Calculations with r2SCAN+rVV10 in the unnamed code serve to find the isotropic strain at which the band gap of PbS (Cmcm) equals 1.33 eV within 0.03 eV. Calculations are available only at -1.83, -1, 0, +1.31, +3.71 and +5.4 %.

At +3.71 %, the first run yields 1.66 eV. Since the value is too high and one run leaves the direction open, the next run is at 0 %, giving 1.34 eV. This falls within the tolerance, which concludes the search.